Finding the pressure that gives ScAl2BiO6 (I-42m) the wanted mean nearest-neighbour distance

The task here is to find the pressure at which ScAl2BiO6 (I-42m) has a mean nearest-neighbour distance of 1.948 Å, allowing 0.002 Å either way. The calculations use PBEsol in GPAW 26.7.0. I can only run the calculation at the following settings: 0, 4, 8 and 16 GPa.

A run at 0 GPa comes first, and it yields 1.969 Å.

My result is too high at this point. Since pressure usually brings the atoms closer together, the next setting should be 8 GPa. It gives 1.948 Å.

With this I have reached 1.948 Å within the tolerance, after two runs in all.